This search looks for the biaxial strain in the (0001) plane that gives Al7Sb2As2P3 (R3m) a density of 3.58 g/cm³, within 0.01 g/cm³. All runs use WC in SIESTA 5.4.2. Runs can only be done at the following settings: -4.5, -3, -1.5 and 0 %.

We start at 0 % and get 3.36 g/cm³. Given that stretching a crystal usually lowers its density, and with the last value too low, the search moves on to -1.5 %. That run gives 3.43 g/cm³. The last two runs, joined by a straight line, point to about -4.7 %. So we take -4.5 %, the closest available setting, which gives 3.58 g/cm³. This is close enough to the target of 3.58 g/cm³, which ends the search after three runs.

The table below collects every run from this page, in the order they were made.

| strain (%) | density (g/cm³) |
|---|---|
| 0 | 3.36 |
| -1.5 | 3.43 |
| -4.5 | 3.58 |